**Band gap as a selection criterion for crystals of space group P-42m**

The task is to find, among 12 crystals of space group P-42m, one with a band gap of 1.241 eV ± 0.100 eV. The candidates are calculated one after another with PBEsol in Quantum ESPRESSO. The mean atomic mass of each candidate is known beforehand. The values are:

| candidate | mean atomic mass (u) |
|---|---|
| Au8SO3 | 137.98 |
| Al2Ga5InN8 | 39.34 |
| Ga4AsPN2 | 51.60 |
| Tl5CuSe8 | 122.66 |
| Be5CdSb4 | 64.45 |
| AlGaIn2As4 | 78.25 |
| YScGa2N4 | 41.17 |
| Zr3HfO8 | 48.35 |
| ZrTi3O8 | 30.23 |
| B4SbAs2P | 43.23 |
| Ga4As2PN | 59.21 |
| Zn5CdSb4 | 92.64 |

For crystals of space group P-42m, earlier results suggest that a higher mean atomic mass usually comes with a smaller band gap, so the choice follows that trend.

The search begins with Zn5CdSb4, and the result is 0.000 eV. The last value is too low. Choosing a lower mean atomic mass leads to Ga4As2PN, with a mean atomic mass of 59.21 u, which gives 0.000 eV. This is too low, so a crystal with a lower mean atomic mass is taken next: Al2Ga5InN8, with 39.34 u. It gives 1.793 eV. A straight line through the last two results puts the target at a mean atomic mass of about 45.46 u. Of the remaining candidates, B4SbAs2P comes nearest (43.23 u) and gives 0.804 eV. The result is below the target. The next candidate should have a lower mean atomic mass, and YScGa2N4 (mean atomic mass 41.17 u) gives 1.255 eV. Since this value is within the tolerance of the target, the crystal is the one sought, found after five runs.